This entry searches 14 crystals of space group Cm that contain oxygen for a band gap of 2.578 eV within 0.200 eV, calculating one candidate at a time by r2SCAN in VASP 6.6.1. From earlier calculations, the candidates have the formation energies shown here.

| candidate | formation energy (eV/atom) |
|---|---|
| Nb2O5 | -2.895 |
| BaSrAs2O6 | -2.163 |
| Si4GeSn2PbO16 | -2.130 |
| CaMgMn3O8 | -2.447 |
| LaBi3O8 | -1.613 |
| Mg2Zn3O5 | -2.156 |
| NaZrTiBiO6 | -2.661 |
| TiW2MoO8 | -2.297 |
| HfSi2SnO8 | -2.751 |
| LaLu5ScAlO12 | -3.735 |
| KPH2SO3 | -1.662 |
| MgZnAl4O8 | -2.971 |
| ZrNb2Pb3O9 | -2.387 |
| FeRuBi2O6 | -1.225 |

I choose candidates with the help of earlier results for crystals of space group Cm that contain oxygen: in these, the formation energy and the band gap mostly move in opposite directions, so a higher formation energy points to a smaller band gap. The first candidate is LaBi3O8, and its band gap comes out as 1.019 eV. The value falls short of the target. Next comes BaSrAs2O6, with a lower formation energy of -2.163 eV/atom, and it gives 1.618 eV. On a straight line through the last two results the target lies at a formation energy of about -3.044 eV/atom, so I go to MgZnAl4O8, which comes nearest among the rest at -2.971 eV/atom. It yields 4.082 eV. From the last two results, a straight line points to a formation energy of about -2.478 eV/atom. I take CaMgMn3O8, whose formation energy of -2.447 eV/atom is the closest remaining, and get 1.924 eV. A straight line through the last two results puts the target at a formation energy of about -2.606 eV/atom. Of the candidates left, NaZrTiBiO6 comes nearest with -2.661 eV/atom, and it gives 3.418 eV. After five runs, I have not found a suitable crystal. The results and the search rule place the formation energy of the wanted crystal between -2.661 eV/atom and -2.447 eV/atom, and no candidate left untried lies in that interval. The nearest value I obtained was 1.924 eV, for CaMgMn3O8.